The task is to find the share of In replaced by Al at which In4Sb2AsP (Pm) has a lattice parameter b of 4.4549 Å, to within 0.0200 Å. The calculations use PBE+D3 in CP2K. The runs were limited to 0, 37.5, 62.5, 87.5 and 100 %, and any answer has to be chosen from among these settings.

At 37.5 %, the starting point, the result is 4.3069 Å.

Since the result is too low and a single run gives no direction, the next calculation is at 0 %. The result is 4.4585 Å.

This meets the target within the tolerance, and the search stops after two runs.